Selecting from crystals of space group Pmn2_1 by maximum zone-centre phonon frequency without LO shift

The question was which of 10 crystals of space group Pmn2_1 came to a maximum zone-centre phonon frequency without LO shift of 589.71 cm⁻¹, within 70.00 cm⁻¹. Candidates were calculated one after the other with PBEsol in VASP. The table below records the mean nearest-neighbour distance of the candidates, taken from earlier calculations.

<table>
<tr><th>candidate</th><th>mean nearest-neighbour distance (Å)</th></tr>
<tr><td>ZrTiN</td><td>2.131</td></tr>
<tr><td>LiBiTeSe</td><td>2.710</td></tr>
<tr><td>InHO2</td><td>1.433</td></tr>
<tr><td>AlHO2</td><td>1.361</td></tr>
<tr><td>AlInP2</td><td>2.403</td></tr>
<tr><td>TiWN</td><td>2.059</td></tr>
<tr><td>GaHO2</td><td>1.380</td></tr>
<tr><td>Zn2SeS</td><td>2.349</td></tr>
<tr><td>In2SeS</td><td>2.581</td></tr>
<tr><td>Al2SbAs</td><td>2.510</td></tr>
</table>

Among crystals of space group Pmn2_1, a larger mean nearest-neighbour distance had mostly gone with a lower maximum zone-centre phonon frequency without LO shift in earlier results. The search was steered by this.

The search began with LiBiTeSe. Result: 420.52 cm⁻¹. Too low, so a crystal with a smaller mean nearest-neighbour distance was taken next: In2SeS (mean nearest-neighbour distance 2.581 Å). It gave 291.35 cm⁻¹. Against the rule of thumb, the value for In2SeS moved further from the target. So the mean nearest-neighbour distance was not the only factor, and the search continued. To bring the value up toward the target, a smaller mean nearest-neighbour distance was tried: Zn2SeS, at 2.349 Å, which gave 320.13 cm⁻¹. Result too low. Moved to a smaller mean nearest-neighbour distance with ZrTiN (2.131 Å): 587.48 cm⁻¹. That matched the target of 589.71 cm⁻¹ within the tolerance, and the search among crystals stopped here.